At which biaxial strain in the (11-20) plane does the strain normal to the plane of InCuO2 (P6_3/mmc) reach 1.888 %, to within 0.200 %? Calculations with PET-MAD-S 1.6+D3(BJ) in UPET can answer that. The calculations can only be run at a fixed set of settings: -1.6, -0.8, +0.8 and +1.6 %.

At +1.6 %, the starting point, the result is -1.597 %. The result so far is too low, and physics points the way: a crystal that is stretched in a plane usually gets thinner across it. Moving accordingly to -0.8 % gives 0.865 %. The last two points, joined by a straight line, suggest about -1.80 %. Taking the nearest setting, -1.6 %, the result is 1.795 %. That meets the target within the tolerance, so no further runs are needed.